Finding the strain along [1-100] under uniaxial stress that gives B2PN (P3m1) a target volume per atom

We want to find the strain along [1-100] under uniaxial stress at which B2PN (P3m1) has a volume per atom of 8.739 Å³, to within 0.007 Å³, using PBEsol in Quantum ESPRESSO 7.5. Because runs can only be done at 0, +0.8, +1.6 and +2.4 %, the question has to be settled at one of these settings.

Starting from 0 %, the result is 8.691 Å³. Our current value is too low. Physics points the way here: stretching a crystal usually gives it more volume. Following that, we moved to +1.6 % and obtained 8.790 Å³. From a straight line through the previous two points, the target should lie at roughly +0.78 %. Running at the nearest setting, +0.8 %, gives 8.741 Å³. With that, the result sits within the tolerance of the target, and the search closes after three runs.